At which biaxial strain in the (0001) plane does the density of Ta2C (CdI2 type) reach 15.15 g/cm³, within 0.05 g/cm³? Calculations with r2SCAN in the unnamed code answer this. Calculations are available only at the following settings: -3.6, -2.4, -1.2 and 0 %.

A first run at 0 % yields 14.99 g/cm³. The value so far is too low. Since stretching a crystal usually lowers its density, the next setting should lie on the side this indicates, so we try −1.2 %. It gives 15.26 g/cm³. Neither −1.2 % nor 0 % reaches 15.15 g/cm³ within the tolerance, although the target lies between their results and no setting lies between them. We therefore report −1.2 %, with 15.26 g/cm³, as the closest. Linear interpolation suggests the target would be met at about −0.7 %.